This search aimed to find the biaxial strain in the (100) plane that brings the density of RbKMnF4 (I4mm) to 3.429 g/cm³, within 0.010 g/cm³. All runs used PBE in GPAW 26.7.0. The possible settings were -1.5, 0, +1.5 and +3 %, and runs were restricted to these.

Starting at 0 %, we obtained 3.366 g/cm³. Because stretching a crystal usually lowers its density and the last result was too low, the next setting followed directly: -1.5 %. Its run gave 3.431 g/cm³. That result met the target of 3.429 g/cm³, and no further runs were made.